### Matching a wanted density of states near the Fermi level within a set of films that contain silicon

The aim is to find, among 13 films that contain silicon, a crystal whose density of states near the Fermi level is 0.4 states/eV per atom to within 0.1 states/eV per atom. Candidates are calculated one after another using PBEsol in Quantum ESPRESSO 7.5. The table below lists the mean nearest-neighbour distance of each candidate, taken from previous calculations.

| candidate | crystal structure | film | mean nearest-neighbour distance (Å) |
|---|---|---|---|
| CaMnSi(100) | P4/nmm | 5.8 Å | 2.5285 |
| ScIrSi3(100) | I4mm | 4.1 Å | 2.4479 |
| HfCo2Si2(100) | I4/mmm | 5.5 Å | 2.3074 |
| CaSi(001) | Cmcm | 3.9 Å | 2.6505 |
| Ni3Pt2Si4(111) | – | 9 Å, Pt at the surface | 2.2550 |
| ZrSi(110) | Cmcm | 7.0 Å | 2.5527 |
| TiSi2(001) | Fddd | 6.4 Å | 2.5286 |
| HfTaSi(010) | Ima2 | 9.5 Å | 2.6098 |
| CoRh2Si2(0001) | – | 10 Å, Co at the surface | 2.3537 |
| RuMoSi(110) | half-Heusler | 4.1 Å | 2.3689 |
| LaSi(010) | Pnma | 5.9 Å | 2.7534 |
| ZrTiSi2(010) | Pmc2_1 | 5.1 Å | 2.5055 |
| VSiC2(11-20) | P3m1 | 6.2 Å | 1.8429 |

The selection is guided by a trend seen in earlier results for films that contain silicon: those with a larger mean nearest-neighbour distance tend to have a higher density of states near the Fermi level.

For the first candidate, HfCo2Si2(100), the density of states near the Fermi level comes out as 1.0 states/eV per atom.

The value lies above the target. Moving to a smaller mean nearest-neighbour distance, the next choice is VSiC2(11-20) (mean nearest-neighbour distance: 1.8429 Å), with the result 0.5 states/eV per atom.

This crystal therefore meets the requirement, and the search concludes after two runs.